## Searching crystals of space group P3m1 for a wanted density

The task here is to pick out, from 12 crystals of space group P3m1, one with a density of 5.30 g/cm³ to within 0.30 g/cm³. The density is calculated one crystal after another, using LDA in VASP 6.6.1.

For reference, the mean atomic mass of each candidate, known beforehand:

\begin{tabular}{lr}
\hline
candidate & mean atomic mass (u) \\
\hline
ReMoSeS3 & 76.22 \\
GeSn2C & 80.52 \\
Al2InN3 & 35.13 \\
HfTiWN3 & 75.37 \\
Ta4WCN4 & 97.57 \\
Ta4TeSe7 & 117.02 \\
AlGaIn4As6 & 83.79 \\
NbSi7C8 & 24.10 \\
Hg2SeS & 128.05 \\
HfMoTeS3 & 83.04 \\
VWTe2SeS & 100.17 \\
Ga4TeSe2S & 74.56 \\
\hline
\end{tabular}

Past results on crystals of space group P3m1 point one way. A higher mean atomic mass usually comes with a higher density, and that helps decide what to try.

First candidate: Al2InN3. Its density comes out at 4.93 g/cm³. Too low. Going to a higher mean atomic mass, I picked Ga4TeSe2S (74.56 u), which gives 5.16 g/cm³. So this crystal is the one, and no further candidates need checking.